**Search for the share of Ba replaced by Sr that yields a specified volume per atom in Ba4BiSb (I4mm)**

Runs at different values of the share of Ba replaced by Sr were performed with PBEsol in GPAW in order to bring the volume per atom of Ba4BiSb (I4mm) to 41.57 Å³, within 0.30 Å³. The settings accessible to the calculations are restricted to 0, 25, 50, 75 and 100 %.

At 75 %, a value of 38.13 Å³ is obtained. A second run is required because the first value lies below the target and a single point does not indicate the direction. At 25 %, 41.51 Å³ is obtained. The target value, 41.57 Å³, is thus reached within the tolerance, and the search was stopped.